We search for the thickness of a hydrogen-capped film with (111) faces at which the band gap of C (diamond) reaches 3.672 eV within 0.010 eV, using HSE06@PBE calculations in GPAW. We relax all crystal structures with PBEsol before these calculations. The available settings are limited to 6.2, 8.2, 10.3 and 12.3 Å.

The first run, at 12.3 Å, gives 3.385 eV.

Because the first run already sits at the end of the available range and its result is too low, the search continues on the one remaining side with 8.2 Å, which yields 3.571 eV.

Since the previous step falls short, we proceed in the same direction to 6.2 Å, which yields 3.665 eV.

The search therefore ends after three runs, since the result falls within the tolerance.